### Selecting from crystals that contain copper by formation energy

Sought is the one among 12 crystals that contain copper whose formation energy equals −0.558 eV/atom within 0.090 eV/atom. Each candidate is calculated in turn with r2SCAN using the unnamed code.

The following table lists the known mean atomic mass of every candidate.

| candidate | mean atomic mass (u) |
|---|---|
| BeCu2GeTe2Se2 (C2) | 78 |
| Ta2Cu5Rh (Amm2) | 98 |
| AlInCu2SeS3 (P1) | 56 |
| NiCu2Pt (P4/mmm) | 95 |
| InCu3O2 (R-3m) | 56 |
| Sr2CuO3 (Immm) | 48 |
| Cu2Ag3 (P4/nmm) | 90 |
| Al6CuRuMo (I4mm) | 47 |
| ZnCu2O4 (I4_1/amd) | 37 |
| BaCu2As2 (I4/mmm) | 83 |
| AlCu5 (P-62m) | 57 |
| BaSrCuO3 (Pmmn) | 56 |

Since earlier results for crystals that contain copper show a higher formation energy mostly where the mean atomic mass is higher, the candidates are chosen with this in mind.

First comes NiCu2Pt, whose formation energy comes out as −0.067 eV/atom.

For BaCu2As2, chosen for its lower mean atomic mass of 83 u after a result that was too high, the calculation gives −0.620 eV/atom.

With this crystal found, the search is complete after two runs.